I wanted to find out which of 9 films with (10-10) faces had an ionisation energy of 5.91 eV, within 0.08 eV. The candidates were calculated one at a time with PBEsol in VASP. Before these calculations, all structures had been relaxed with PBE. Before the search, the band gap of each candidate was collected from earlier calculations:

```
candidate        crystal structure    film  band gap (eV)
Pb3Te2S(10-10)               P-3m1  11.7 Å           0.39
Sc2AlN3(10-10)               P-3m1  13.4 Å           0.84
MgS(10-10)                  P6_3mc   7.0 Å           2.73
BN(10-10)                 wurtzite  13.3 Å           3.77
KAlMo2O8(10-10)              P-3m1   9.7 Å           0.59
CdSe(10-10)               wurtzite   7.6 Å           1.29
GaN(10-10)                wurtzite   8.4 Å           1.47
CdS(10-10)                  P6_3mc   3.6 Å           1.80
ZnO(10-10)                wurtzite   5.7 Å           1.27
```

Earlier results for films with (10-10) faces showed that those with a larger band gap mostly had a higher ionisation energy, and this was used to guide the choice of candidates. The first candidate was CdSe(10-10), with a calculated ionisation energy of 5.75 eV. To bring the value up, a candidate with a larger band gap was needed. The choice was GaN(10-10), at 1.47 eV, and its result was 5.73 eV. With GaN(10-10), the value moved away from the target instead of toward it. This showed that the band gap alone did not decide the result, and the search was continued. Because the result was too low, the search turned to a larger band gap. CdS(10-10), with a band gap of 1.80 eV, gave 5.83 eV. This was the crystal that was being looked for, so the search ended.